Our aim is to tune the biaxial strain in its plane until the band gap of ZrHfSe4 (single layer) equals 1.457 eV within 0.020 eV, with every step computed using HSE06@PBE in GPAW. Before these calculations, the crystal structures had been relaxed with a different method, namely PBE. The settings available for the runs are limited to 0, +1, +2 and +3 %.

The first run, at 0 %, gives 1.324 eV. An extreme setting was used for the first run, and the value it produced is too low. This leaves settings on one side only, and the natural next step is +2 %. That run gives 1.585 eV. A linear estimate from the last two runs places the target at roughly +1.0 %, so the next run is at the nearest available setting, +1 %. It gives 1.458 eV. The result is close enough to the target value of 1.457 eV to fall within the tolerance, and the search is complete after three runs.